Which thickness of a film with (110) faces brings the mean nearest-neighbour distance of BeSiAs2 (I-42d) to 2.2534 Å? We accept anything within 0.0020 Å. To find out, we run r2SCAN in VASP 6.6.1. Nothing between the listed points is computed. The available settings are 3.8, 7.5, 11.3 and 15.1 Å.

The search begins at 3.8 Å, which gives 2.2224 Å. At the extreme setting used first, the computed value is too low. The remaining settings lie on a single side, and 11.3 Å is taken next. It gives 2.2627 Å. The target lies between the results at 3.8 Å and 11.3 Å. So we try 7.5 Å, which is in between. It gives 2.2523 Å. That result falls inside the tolerance. The search ends here, with three runs in total.